Finding a target substitution energy among chlorine-doped crystals

Among 11 chlorine-doped crystals, we look for a substitution energy of 1.054 eV, to within 0.200 eV, running PBEsol in the unnamed code for one candidate after another.

The distance to the site's neighbours of each candidate is known from earlier calculations, as listed below.

```
candidate    crystal structure                      defect  mean distance to neighbours (Å)
WPbO4                   I4_1/a  Cl-doped, cell of 24 atoms                             2.37
Zn2GaAgSe4               I-42m  Cl-doped, cell of 32 atoms                             2.62
Sn4Pb2Se3S3                 Pm  Cl-doped, cell of 24 atoms                             3.05
ZnAg2GeSe4                 I-4  Cl-doped, cell of 32 atoms                             2.66
Cu2GeS3                   Imm2  Cl-doped, cell of 30 atoms                             2.50
ZrTiO4                  Pmc2_1  Cl-doped, cell of 24 atoms                             2.71
Mg2SeS                   P-4m2  Cl-doped, cell of 32 atoms                             2.64
YScSiO5                     C2  Cl-doped, cell of 32 atoms                             2.14
ZrTe                   WC type  Cl-doped, cell of 36 atoms                             2.83
AlMoB                     Cmcm  Cl-doped, cell of 30 atoms                             2.17
K3Ta2NbO9               P4/mmm  Cl-doped, cell of 60 atoms                             2.40
```

Earlier results for chlorine-doped crystals show that those with a larger distance to the site's neighbours mostly have a lower substitution energy. This guides the choice.

A first calculation, for Cl-doped K3Ta2NbO9, returns 2.985 eV. With the value too high, Cl-doped Mg2SeS is tried next for its larger distance to the site's neighbours of 2.64 Å. Result: 0.961 eV. This is the crystal that was looked for. It meets 1.054 eV, and the search needed two runs.